Consider 10 films that contain fluorine. Using PBE in VASP 6.6.1, we calculate the electron affinity candidate by candidate until one reaches 4.2 eV within 0.1 eV. The band gap of every candidate is already known from earlier calculations, and the values are collected in the following table.

| candidate | crystal structure | film | band gap (eV) |
|---|---|---|---|
| LiF(110) | rock salt | 12.9 Å | 6.1 |
| LaOF(110) | half-Heusler | 4.1 Å | 4.0 |
| BaF2(010) | Pnma | 6.2 Å | 5.6 |
| PbF2(001) | Pnma | 7.8 Å | 4.4 |
| Mg3Br4F2(100) | I4/mmm | 15.7 Å | 3.5 |
| SnF2(001) | P4_12_12 | 6.3 Å | 2.8 |
| CsRbGeF6(110) | F-43m | 6.4 Å | 6.0 |
| MgF2(001) | rutile | 9.3 Å | 6.0 |
| CaHF(110) | half-Heusler | 11.6 Å | 3.9 |
| HfAlN2F(11-20) | P-6m2 | 6.6 Å | 0.2 |

Earlier results for films that contain fluorine show that band gap and electron affinity mostly move in opposite directions, so that a larger band gap tends to go with a smaller value of electron affinity. We use this to guide the choice among the candidates. First we calculate CsRbGeF6(110) and obtain an electron affinity of 2.0 eV. That falls short, so we pick a candidate with a smaller band gap, namely SnF2(001) (2.8 eV), which yields 2.7 eV. The value lies below the target, so the next candidate should have a smaller band gap. We take HfAlN2F(11-20), with 0.2 eV, and obtain 4.2 eV. We have therefore found the crystal we were looking for, after three runs in total.